**The effective electron mass of crystals of three elements and a search for a target value**

We look for an effective electron mass of 0.42 mₑ, within 0.02 mₑ, among 12 crystals of three elements. The effective electron mass is calculated with AM05 in VASP, one candidate at a time.

We already know the minimum direct gap of each candidate from earlier calculations:

```json
[
  {"candidate": "CaGeN2 (R-3m)", "minimum direct gap (eV)": 1.687},
  {"candidate": "AlGa2As3 (I-4m2)", "minimum direct gap (eV)": 0.859},
  {"candidate": "SrSnO3 (cubic perovskite)", "minimum direct gap (eV)": 2.146},
  {"candidate": "GaInP2 (P-4m2)", "minimum direct gap (eV)": 0.969},
  {"candidate": "CaCN2 (R-3m)", "minimum direct gap (eV)": 4.350},
  {"candidate": "SiGeO4 (P2_1)", "minimum direct gap (eV)": 3.969},
  {"candidate": "ZrHf3Se8 (P-42m)", "minimum direct gap (eV)": 0.373},
  {"candidate": "Na2GeO3 (Cmc2_1)", "minimum direct gap (eV)": 3.459},
  {"candidate": "NaSnP (P6_3mc)", "minimum direct gap (eV)": 1.209},
  {"candidate": "Si10GeSn (Cm)", "minimum direct gap (eV)": 0.767},
  {"candidate": "Sr3Ti2O7 (I4/mmm)", "minimum direct gap (eV)": 2.104},
  {"candidate": "AlGa2Sb3 (I-4m2)", "minimum direct gap (eV)": 0.368}
]
```

Earlier results give us a rule of thumb for crystals of three elements. When the minimum direct gap is larger, the effective electron mass is mostly larger too. This guides which candidate we try. First candidate: CaCN2. Its effective electron mass is 0.62 mₑ. The result is too high. We move to a smaller minimum direct gap and take Na2GeO3 (3.459 eV). It gives 0.43 mₑ. The calculation for Na2GeO3 gives 0.43 mₑ, which meets the target. The search took two runs.